The volume per atom of Ge (diamond) depends on the biaxial strain in the (001) plane. We seek the setting that gives 23.40 Å³, within 0.06 Å³, using calculations with PBEsol in VASP 6.6.1. The admissible settings for a run are -2, -1, 0, +1 and +2 %. No other values can be treated.

The calculation at 0 %, our starting point, gives 22.82 Å³. We know from physics that stretching a crystal usually gives it more volume. With the present value too low, the appropriate next setting is +2 %, and the calculation there gives 23.37 Å³. The result is within the tolerance, so the target of 23.40 Å³ is met and no further runs are needed.